We determine, through calculations with PET-MAD-S 1.6 in UPET, the biaxial strain in the (10-10) plane at which the density of Ti3Al2W3C4 (P-3m1) equals 8.95 g/cm³ within 0.02 g/cm³. Runs were possible at -2.25, -1.5, -0.75 and 0 % and at no other settings, which limits the question to these points.

A first calculation at -0.75 % gives 9.00 g/cm³. The value so far was too high. Because stretching a crystal usually lowers its density, the next run used 0 %, which gave 8.91 g/cm³. Although the results for the adjacent settings -0.75 % and 0 % enclose the target of 8.95 g/cm³, both lie outside the tolerance, so the search found no suitable setting. The closest is 0 %, with 8.91 g/cm³, and a straight-line estimate puts the crossing at about -0.33 %.